**Finding the strain along [11-20] under uniaxial stress that gives SiGe2Sn (P3m1) its desired transverse strain**

Calculations with PET-MAD-S 1.6+D3(BJ), performed in UPET 0.3.1, are used to locate the strain along [11-20] under uniaxial stress at which SiGe2Sn (P3m1) has a transverse strain of 0.579 %, within 0.060 %. Within this study, a crystal can be computed at -2.4, -1.2, +1.2 and +2.4 % only.

An initial run is made at +1.2 %, and it gives -0.275 %. It is well established that a crystal that is stretched in one direction usually shrinks across it. As the current result was too low, the setting -1.2 % was the sensible next choice, and it returned 0.317 %. The two latest results, joined by a straight line, suggest about -2.3 %. At -2.4 %, the closest available value, the calculation gives 0.604 %. This meets the target within the tolerance, and three runs were needed in all.